The goal is the biaxial strain in its plane at which NbAlAs2Br2 (single layer) has a film height of 3.685 Å, to within 0.010 Å. Each run uses MACE-MPA-0+D3(BJ) in MACE. Calculations can be done for -1.6, -0.8, 0, +0.8 and +1.6 % and for no other setting.

At +1.6 %, the result is 3.554 Å. The result is too low, and the first run sat at the edge of the range. So only one direction is left. Running +0.8 % gives 3.583 Å. A straight line through the last two runs reaches the target near −2.01 %. The nearest available setting is −1.6 %, which gives 3.752 Å. By a linear estimate, the target lies at about −0.65 %. The closest available setting is −0.8 %, and it gives 3.683 Å. That is within the tolerance, so no further run is needed. Total: four runs.